Calculations with CP2K at the LDA level are used to find the pressure at which GaB5P2N4 (Cm) has a density of 2.853 g/cm³ ± 0.010 g/cm³. No runs are provided outside the set 0, 0.5, 1 and 2 GPa.

The first run, at 0 GPa, gives 2.728 g/cm³. 1 GPa is chosen next. The value so far is too low, and pressure raises the density. The run with 1 GPa gives 2.857 g/cm³. This is within the tolerance, and the search ends.